### A crystal with a set volume per atom, sought among crystals of two elements

The task is to find, among 15 crystals of two elements, a crystal whose volume per atom is 11.516 Å³, with a tolerance of 0.200 Å³. Each candidate is calculated in turn using EAM in LAMMPS. The mean atomic mass of each candidate is known already. The values are these:

```
candidate           mean atomic mass (u)
Ag3Au (Pmmn)                      130.15
FeCo5 (P2/m)                       58.42
Cu3Pb (Pmmn)                       99.46
TaW (Imma)                        182.39
WMo (CsCl type)                   139.90
FeNi2 (Pmmm)                       57.74
Ta5Mo (Cmmm)                      166.78
W5Mo2 (C2/m)                      158.73
Ni2Au (Immm)                      104.79
Al5Ni (R-3c)                       32.27
Ni3Pt (Cu3Au type)                 92.79
TaCo (WC type)                    119.94
NiCu (P2/m)                        61.12
WMo7 (P2/m)                       106.94
Al5Ag (P4/mmm)                     40.46
```

Among crystals of two elements, a higher mean atomic mass has mostly gone together with a larger volume per atom in earlier results, and this is used to choose among the candidates.

For the first candidate, FeCo5, the volume per atom comes out at 11.203 Å³. Since the value falls short of the target, the next candidate should have a higher mean atomic mass. This is NiCu, at 61.12 u, which yields 11.475 Å³. Since this agrees with 11.516 Å³, the crystal sought has been found, after two runs.